Selecting from crystals of space group I4/mmm by Fermi velocity

We searched 12 crystals of space group I4/mmm for one with a Fermi velocity of 12.709 ×10⁵ m/s, within 0.400 ×10⁵ m/s. Each candidate was calculated in turn with PBE in VASP.

The table below lists the mean nearest-neighbour distance of each candidate from earlier calculations.

\begin{tabular}{lr}
\hline
candidate & mean nearest-neighbour distance (Å) \\
\hline
Ni3Pd & 2.5750 \\
AlCd2 & 3.0499 \\
YAu2 & 3.0045 \\
Al3Mo & 2.6910 \\
TiAl2W & 2.7568 \\
Zn3Ge & 2.8464 \\
W2Mo & 2.7511 \\
Fe2PdPt & 2.6844 \\
ZrNb2 & 2.8781 \\
TiCo3 & 2.5420 \\
TiW2 & 2.7266 \\
FePd3 & 2.7439 \\
\hline
\end{tabular}

Earlier results for crystals of space group I4/mmm show that those with a larger mean nearest-neighbour distance mostly have a higher Fermi velocity. We used this to guide the choice. For YAu2, the first candidate, the Fermi velocity is 6.315 ×10⁵ m/s. The result falls short of the target. AlCd2, with its larger mean nearest-neighbour distance of 3.0499 Å, gives 12.452 ×10⁵ m/s. The result is within the tolerance, so the search ends with this crystal after two runs.